Target for this series: a lattice parameter a of 4.99 Å for MgGeO3 (R32), within 0.01 Å, by adjusting the pressure. Calculations are done with PBE in Quantum ESPRESSO 7.5. No settings other than 0, 2, 4 and 8 GPa could be computed in this series.

Starting at 0 GPa, the calculation yielded 5.07 Å. Since the value so far is too high and pressure usually shortens the lattice parameters, the search continued with 2 GPa. This run gave 5.05 Å. The last two results, joined by a straight line, indicate roughly 8.0 GPa. At 8 GPa, the closest setting, the result was 4.99 Å. The target is thus met within the tolerance, and the search concludes.